Target net spin moment per atom of TiCrCo4 (F-43m) and the corresponding biaxial strain in the (001) plane

Calculations with PBE in GPAW were used to find the biaxial strain in the (001) plane at which TiCrCo4 (F-43m) attains a net spin moment per atom of 1.107 μB, within 0.005 μB. No settings other than -2.25, -1.5, -0.75 and 0 % can be used in the calculations.

The first run, at 0 %, gave 1.160 μB. With the first run placed at the end of the range and its value found to be too high, the settings on one side were excluded. The calculation at -0.75 % followed and gave 1.104 μB. As this falls within the tolerance, no further settings were examined.